At which biaxial strain in the (001) plane does the strain normal to the plane of Al2NiRu (P4/mmm) reach 1.184 %, to within 0.200 %? Calculations with PBE in Quantum ESPRESSO 7.5 are used to find out. A run may be requested at -3, -1.5, +1.5 and +3 %, but not at any other setting.

A first calculation at +3 % yields -1.957 %.

So far the result is too low. Given that a crystal that is stretched in a plane usually gets thinner across it, the setting on the side indicated is -1.5 %, and it yields 1.188 %.

The value lies inside the tolerance, so the search finishes with two runs.